## A crystal with a chosen formation energy among crystals that contain tungsten

I looked for a crystal with a formation energy of -0.4297 eV/atom, within 0.0700 eV/atom, among 14 crystals that contain tungsten, working through them one at a time with PBE+D3(BJ) in the unnamed code.

For each candidate, the volume per atom is known from earlier calculations. Here they are:

| candidate | structure | volume per atom (Å³) |
|---|---|---|
| WSnS4 | P2/m | 20.504 |
| WMoO4 | P-6m2 | 11.487 |
| W2TeSe3 | P-3m1 | 20.890 |
| TaWS4 | P-6m2 | 18.105 |
| VWTe2S2 | P3m1 | 20.189 |
| WSeS | Cm | 18.712 |
| TiNbW2Se4S4 | P-6m2 | 19.126 |
| W2MoSe2S4 | Cm | 18.277 |
| W2Te3Se | P-6m2 | 23.100 |
| Cu2WS4 | P-42m | 20.936 |
| W2Mo2SeS7 | Pm | 17.691 |
| WMoO4 | Cm | 11.458 |
| WMoSe4 | P-3m1 | 19.792 |
| WSe3 | P4/ncc | 27.888 |

In earlier results for crystals that contain tungsten, the ones with a larger volume per atom mostly have a higher formation energy too, so I picked candidates with that in mind. My first choice was TaWS4, and its formation energy turned out to be -1.0577 eV/atom. Since the result was below the target, I moved to W2Te3Se, with a larger volume per atom of 23.100 Å³, and got -0.1690 eV/atom. From a straight line through the last two results I estimated a volume per atom of about 21.635 Å³, and Cu2WS4, at 20.936 Å³, was the closest one still untried. Its result was -0.4584 eV/atom. This is therefore the crystal the search was meant to find, reached after three runs.